At which biaxial strain in the (001) plane does the mean nearest-neighbour distance of TiWO5 (Amm2) reach 1.895 Å, within 0.003 Å? Calculations with PBE in VASP are used to answer this. Calculations are available at -2.4, -1.2, 0, +1.2 and +2.4 % and at no other settings.

At −2.4 %, the starting point, the result is 1.862 Å. So far the result is too low. It is known that stretching a crystal usually moves its atoms apart, and this points the search toward −1.2 %. The value there is 1.880 Å. The linear estimate from the last two runs is about −0.2 %, and the nearest available setting, 0 %, yields 1.896 Å. Thus 0 % is the setting sought, with a value of 1.896 Å, found after three runs.